# Matching a required mean nearest-neighbour distance among crystals that contain cobalt

The search covers 13 crystals that contain cobalt for a mean nearest-neighbour distance of 2.3236 Å ± 0.0100 Å. Each candidate is calculated separately with MACE-MPA-0 in MACE. Candidates and their mean atomic mass, known beforehand:

```
candidate           mean atomic mass (u)
Al2CoRu (Heusler)                  53.49
Co2NiRuSi8 (P2/m)                  41.86
Al3CoNi4Si2 (Amm2)                 43.08
YCo2Ge2 (I4/mmm)                   70.41
Fe3Co3PtW (P-4m2)                  90.41
Fe3CoNi5Pt3 (Pmm2)                 92.10
CoNiSi4Ge2 (Pm)                    46.90
TaCoIrRu (Pmmm)                   133.29
Ta5CoMo4 (P4/mmm)                 134.75
Mn2Co2SiGe (P-6m2)                 54.74
Mn3Co5 (P3m1)                      57.43
TaCo3Ru3W (P4mm)                  105.60
CoCu3 (P-6m2)                      62.39
```

The choice is guided by earlier results for crystals that contain cobalt: where the mean atomic mass is higher, the mean nearest-neighbour distance is mostly larger as well.

1. Starting with Ta5CoMo4, the calculated mean nearest-neighbour distance is 2.7648 Å.
2. To bring the value down, Al3CoNi4Si2 (mean atomic mass 43.08 u, so lower) is tried: 2.4118 Å.
3. The value is too high. Co2NiRuSi8, whose mean atomic mass is lower at 41.86 u, gives 2.3303 Å.

The target is met within the tolerance, and this crystal ends the search.